Search over strain along [010] under uniaxial stress for a given density of La4Cu2AgAuSe8 (P2)

For La4Cu2AgAuSe8 (P2), the strain along [010] under uniaxial stress is sought at which the density equals 7.21 g/cm³ within 0.01 g/cm³. The search uses PBEsol as implemented in VASP 6.6.1. The available runs are restricted to -3, -1.5, 0, +1.5 and +3 %.

A first calculation at 0 % returns 7.18 g/cm³. The value so far is too low. Since stretching a crystal usually lowers its density, the next setting lies on the side this indicates, and -1.5 % gives 7.21 g/cm³. The search therefore stops at -1.5 %, where the value of 7.21 g/cm³ meets the target of 7.21 g/cm³. In all, two runs were needed.